Target: maximum zone-centre phonon frequency without LO shift of 166.7 cm⁻¹ ± 10.0 cm⁻¹ among 12 crystals of three elements. Candidates are calculated one by one with PET-OMat-S in UPET. Already available for all candidates is the mean atomic mass:

| candidate | structure | mean atomic mass (u) |
|---|---|---|
| ZrTaGe2 | R-3m | 104.4 |
| Ni2BrN | P3m1 | 52.8 |
| NiPdGe | P3m1 | 79.2 |
| Fe6Ni5Pt | P4/mmm | 68.6 |
| TiTaMo | P3m1 | 108.3 |
| Zr2BC | P-3m1 | 51.3 |
| TiAgIr2 | P4/mmm | 135.0 |
| CdHF | half-Heusler | 44.1 |
| NiPd2Sn | P4/mmm | 97.6 |
| TiMoSi | P3m1 | 57.3 |
| PdBiSb | P-1 | 145.7 |
| Al6AsP5 | C222 | 32.6 |

Earlier results for crystals of three elements show that those with a higher mean atomic mass mostly have a lower maximum zone-centre phonon frequency without LO shift. This guides the choice of the next candidate.

Run 1, TiMoSi: 400.5 cm⁻¹.

To bring the value down, TiTaMo is chosen for its higher mean atomic mass (108.3 u). Result: 206.1 cm⁻¹.

Too high, so a crystal with a higher mean atomic mass is next: TiAgIr2 (mean atomic mass 135.0 u). It gives 211.8 cm⁻¹.

TiAgIr2 went the wrong way despite its mean atomic mass, so the mean atomic mass alone does not decide. Continuing. To bring the value down, PdBiSb is chosen for its higher mean atomic mass (145.7 u). Result: 161.4 cm⁻¹.

That is within the tolerance around the target of 166.7 cm⁻¹, so this crystal is the answer. The search took four runs.